Using VASP with TPSS, candidates among 11 crystals that contain aluminium are calculated one by one until one has an effective electron mass of 0.145 mₑ, within 0.020 mₑ. Geometries come from an earlier relaxation with PBEsol.

Known minimum direct gap values for the candidates, from earlier calculations:

```
candidate,minimum direct gap (eV)
ScAl2InO6 (R3),3.699
Sr2VAlO6 (Fm-3m),1.421
GaAlP2 (P3m1),1.799
Al7SbAs5P (R3m),0.981
Lu2YAlO6 (I4/m),2.936
AlGaSbP (Pmm2),0.479
Al4As3P (Pmm2),1.470
YAl3O6 (R3),5.196
AlCuO2 (R-3m),2.626
Lu2ScAlO6 (I4/m),3.653
Y3AlIn2N6 (P31m),0.991
```

Choice of candidate uses a trend from earlier results: among crystals that contain aluminium, those with a larger minimum direct gap mostly have a larger effective electron mass.

Run 1 is ScAl2InO6. Result: 0.404 mₑ. To bring the value down, AlCuO2 is chosen (minimum direct gap 2.626 eV, smaller). Result: 0.683 mₑ. For AlCuO2 the value went the wrong way. The minimum direct gap alone does not decide the outcome. Since the value is too high, a crystal with a smaller minimum direct gap is chosen next. This is AlGaSbP, with 0.479 eV, and it gives 0.154 mₑ. Close enough to 0.145 mₑ, so this crystal is the answer. Stopped after three runs.